Search among films that contain nickel for a specified maximum atomic spin moment

Target: a maximum atomic spin moment of 0.94 μB, within 0.10 μB, among 11 films that contain nickel. Each candidate is calculated in turn with PBEsol in Quantum ESPRESSO.

The table below lists the density of states near the Fermi level of each candidate, taken from earlier calculations.

```
candidate      crystal structure                     film  DOS within 0.2 eV of the Fermi level (states/eV per atom)
Mn2Ni5W3(110)                  –   9 Å, Mn at the surface                                                      0.960
NiPtRh(0001)                   –  13 Å, Rh at the surface                                                      1.395
MnCoNiPd(110)               Pmm2                    8.5 Å                                                      0.940
CoNiCu(110)                 Imm2                   10.1 Å                                                      1.090
CoNiB(110)                  Fmmm                    3.6 Å                                                      1.098
FeNiB(010)                  Ima2                    7.5 Å                                                      0.765
NiPd(10-10)                 R-3m                    5.4 Å                                                      1.682
AlFeCoNi(110)                  –   8 Å, Fe at the surface                                                      0.627
NiCu(100)                   C2/m                    6.2 Å                                                      1.117
Ni5Pt(100)                  C2/m                    6.1 Å                                                      1.835
CoNi3(0001)             P6_3/mmc                    8.0 Å                                                      1.370
```

Earlier results for films that contain nickel show that those with a higher density of states near the Fermi level mostly have a smaller maximum atomic spin moment. This guides the choice of candidates.

A first calculation for Ni5Pt(100) returns 0.82 μB. With the result too low, the search moves to NiPd(10-10), whose density of states near the Fermi level is 1.682 states/eV per atom, a lower value. It yields 0.96 μB. That matches the target of 0.94 μB, and the search ends after two runs.